The goal is a crystal with a minimum direct gap of 1.88 eV. A deviation of up to 0.06 eV is accepted. There are 10 crystals that contain aluminium to choose from. We calculate them one by one with PW91 in Quantum ESPRESSO 7.5. Before these calculations, the structures were relaxed with a different method, PBE.

We already know the mean atomic mass of every candidate. The values are listed here.

```
candidate   structure  mean atomic mass (u)
AlIn2As2P        P3m1                 72.91
AlGaBN3          P3m1                 24.92
Al2SbAs           R3m                 62.66
Sc2AlN3         P-3m1                 26.49
Al4BiSb3        P-4m2                 85.27
YAlInN3          I4mm                 45.45
GaAl3As4          R3m                 56.29
Al4GaIn2P7       Imm2                 44.58
Al4SbAsP2         R3m                 45.82
Al5In2BN8        P3m1                 30.46
```

The choice follows a trend seen in earlier results for crystals that contain aluminium. Those with a higher mean atomic mass mostly have a smaller minimum direct gap.

The first candidate is AlGaBN3. Its minimum direct gap comes out at 3.21 eV. Too high. The next candidate should have a higher mean atomic mass. Al2SbAs, at 62.66 u, gives 0.37 eV. A straight line through the last two results puts the target at a mean atomic mass of about 42.59 u. Of the crystals left, Al4GaIn2P7 comes nearest, with 44.58 u. It gives 1.38 eV. The last two results suggest, on a straight line, a mean atomic mass of about 35.63 u. So Al5In2BN8 comes next, with 30.46 u. It gives 0.92 eV. The result for Al5In2BN8 moved away from the target. This goes against the rule of thumb. So the mean atomic mass is not all that counts. The search goes on. Since the result is too low, Sc2AlN3 comes next. Its mean atomic mass of 26.49 u is lower. The calculation gives 1.88 eV. The crystal matches the target within the tolerance. The search ends.